We looked for a crystal with a density of 6.8 g/cm³, within 0.1 g/cm³, among 15 crystals that contain oxygen. Each candidate was calculated in turn with PBEsol in VASP. Before the search, the mean atomic mass of every candidate was available. These values are listed in the table that follows.

```
candidate  structure  mean atomic mass (u)
Sr2CaWO6       Fm-3m                 49.52
La2SO6          C2/c                 45.10
La2MgO4       I4/mmm                 52.30
BaBiIO2         Cmcm                101.04
KScPb2O6        Amm2                 59.44
HgPdO2        P2_1/c                 84.75
LaFeBiO       P4/nmm                104.93
Cr2FeO4         Imma                 31.98
HfTiO4          P2/c                 48.39
Bi4IBr3O4         Pm                105.54
FeSeO4          Cmcm                 33.14
Mg2CdSnO4     P4/mmm                 42.97
TiSn2N2O      I4/mmm                 54.88
Li6PClO5       F-43m                 14.47
Zr4HfO10      I4/mmm                 46.89
```

Earlier results for crystals that contain oxygen had shown that those with a higher mean atomic mass mostly had a higher density, and this guided the choice. The search began with Cr2FeO4, which gave 5.3 g/cm³. Since the result was too low, the search moved to TiSn2N2O, a crystal with a higher mean atomic mass of 54.88 u. Its value was 6.9 g/cm³. With this, the crystal in question had been found, and the search concluded.